Selection of a crystal by band gap from crystals that contain selenium

We sought, among 14 crystals that contain selenium, a crystal with a band gap of 5.19 eV to within 0.20 eV. Candidates were calculated one after another with mBJ using VASP 6.6.1. Prior to these calculations, the geometries were relaxed with r2SCAN.

Below, each candidate is listed together with its known mean atomic mass.

<table>
<tr><th>candidate</th><th>structure</th><th>mean atomic mass (u)</th></tr>
<tr><td>Sn4TeSe3</td><td>Cmmm</td><td>105</td></tr>
<tr><td>GaIn3Te2Se2</td><td>F222</td><td>103</td></tr>
<tr><td>GeSnSb2Te4Se</td><td>Cm</td><td>114</td></tr>
<tr><td>GaInTl2Se4</td><td>I-42m</td><td>114</td></tr>
<tr><td>InCuSe2</td><td>I-42d</td><td>84</td></tr>
<tr><td>Zn5Se2S3</td><td>R3m</td><td>58</td></tr>
<tr><td>Mg4TeSe3</td><td>P3m1</td><td>58</td></tr>
<tr><td>K2Na2H4SeS3</td><td>Cm</td><td>25</td></tr>
<tr><td>La2ScAlSe6</td><td>P4/mmm</td><td>82</td></tr>
<tr><td>MgSe</td><td>zinc blende</td><td>52</td></tr>
<tr><td>CdHgTeSe</td><td>R3m</td><td>130</td></tr>
<tr><td>K2Se</td><td>antifluorite</td><td>52</td></tr>
<tr><td>WSeO6</td><td>R-3</td><td>45</td></tr>
<tr><td>GaInSe2</td><td>I4/mcm</td><td>86</td></tr>
</table>

Earlier results for crystals that contain selenium show that those with a higher mean atomic mass mostly have a smaller band gap. This trend was used to guide the choice among the candidates.

1. For GaIn3Te2Se2, the first candidate, the calculation yields 0.31 eV.
2. As the result falls short of the target, we turned to a crystal with a lower mean atomic mass, namely WSeO6 (45 u), which yields 2.17 eV.
3. To raise the result, we selected a crystal with a lower mean atomic mass: K2Na2H4SeS3, at 25 u. Its calculation yields 5.13 eV.

The result lies within the tolerance, and this crystal is therefore the one sought.